Which of 13 crystals that contain gallium has a longitudinal speed of sound of 2.7 km/s, within 0.2 km/s? We calculate the longitudinal speed of sound one candidate at a time with PBE in the unnamed plane-wave code.

Each candidate's mean atomic mass, already known, appears in the table below.

```
candidate    structure  mean atomic mass (u)
ScAlGa2O6           R3                 30.74
ScGaN2            R-3m                 35.67
GaIn3As2P2         R3m                 78.25
AlGa4As5         I-4m2                 68.05
AlGa4Sb5         I-4m2                 91.47
Lu2AlGaO6           R3                 54.26
Sc3GaN4           R-3m                 32.58
Sr6AlGaN6          P-6                 50.46
GaInSbAs    I2_12_12_1                 95.31
GaAlSb2         Pmn2_1                 85.06
Ga2HgTe4           I-4                121.49
Ga5InAs3P3        P31m                 65.09
GaInN2              Cm                 53.14
```

Among crystals that contain gallium, a higher mean atomic mass has mostly gone with a lower longitudinal speed of sound in earlier results, which helped direct the search.

The first candidate is AlGa4Sb5, whose longitudinal speed of sound comes out as 4.1 km/s. This is too high, so a crystal with a higher mean atomic mass comes next: Ga2HgTe4, whose mean atomic mass is 121.49 u. It gives 2.8 km/s. Its value matches the target of 2.7 km/s within the tolerance, so this crystal is the one the search was looking for.